Goal: the biaxial strain in the (001) plane at which the refractive index of KNbO3 (P4mm) reaches 2.09, within 0.01. Calculations use PBE in the unnamed plane-wave code. Calculations can be done for -2.4, -1.6, -0.8 and 0 % and for no other settings.

Starting point: 0 %. Result: 2.31.

An extreme setting was used for the first run. The value it gave was too high. The search can only move one way from there. −1.6 % came next. It gave 2.18.

By a straight line through the last two results, the target lies near −2.71 %. −2.4 % is the closest setting available. It yields 2.09.

The value is within the tolerance. The target was 2.09. Runs made: three runs.